Which biaxial strain in the (10-10) plane brings the minimum optical phonon frequency of Ru (hcp) to 176 cm⁻¹? We accept results within 2 cm⁻¹. Each run is done with VASP 6.6.1 at the PBE level. Only the settings -3, -1.5, 0, +1.5 and +3 % are available for runs.

The search begins at -1.5 %, with a result of 197 cm⁻¹. This is too high. One run does not show which way to go, so we try -3 % next. It gives 207 cm⁻¹. From a linear estimate, the target lies at about +1.7 %. We pick +1.5 %, the nearest available setting, and get 176 cm⁻¹. That is within the tolerance of the target. The search ends here.